Crystal selection by maximum zone-centre phonon frequency without LO shift among crystals that contain hafnium

Among 12 crystals that contain hafnium, a crystal with a maximum zone-centre phonon frequency without LO shift of 236 cm⁻¹ (tolerance 20 cm⁻¹) is sought. Each candidate is calculated separately with SevenNet-l3i5 in SevenNet 0.13.0. The mean nearest-neighbour distance of each candidate, known from earlier calculations, is listed below.

| candidate | structure | mean nearest-neighbour distance (Å) |
|---|---|---|
| MgHf2ZnO6 | R3 | 2.05 |
| Hf2VC3 | P-3m1 | 2.23 |
| HfVMo2 | P2/m | 2.67 |
| Sr2HfSnO6 | I4/m | 2.19 |
| ZrHf3Se8 | Cmmm | 2.81 |
| Hf2TaWO8 | Cmm2 | 2.04 |
| Hf2V2Si3Ge | Pm | 2.50 |
| Y2Hf2InN5 | R-3m | 2.34 |
| HfAl2PbO6 | I-42m | 2.01 |
| ZrHfNb2O8 | P-4m2 | 2.05 |
| HfCd2O4 | Pbam | 2.15 |
| CaHf2SnO6 | P4/mmm | 2.22 |

Selection rule, valid for crystals that contain hafnium: a larger mean nearest-neighbour distance mostly indicates a lower maximum zone-centre phonon frequency without LO shift, according to earlier results.

1. Starting with MgHf2ZnO6, the calculation yields a maximum zone-centre phonon frequency without LO shift of 635 cm⁻¹.
2. To lower the result, HfVMo2 is chosen, whose mean nearest-neighbour distance is larger (2.67 Å). Its value is 237 cm⁻¹.

The value lies within the tolerance around the target of 236 cm⁻¹, so this crystal is the one sought.